We want to find the share of Hf replaced by Ti at which ZrHf3O8 (P-42m) has a density of 4.85 g/cm³, within 0.20 g/cm³. To find it, we use calculations with MS2, carried out in VASP. Calculations are available only at the following settings: 0, 33.3, 66.7 and 100 %.

Our starting point is 0 %, which gives 9.51 g/cm³. Since the first run already sat at one end of the range of settings and its value was too high, the remaining candidates all lie on one side of it. Of these, 33.3 % comes next, and it gives 8.09 g/cm³. We are closer now, though not yet there, so we go on in the same direction to 100 %. This gives 4.96 g/cm³. The result lies within the tolerance, so no further runs are needed.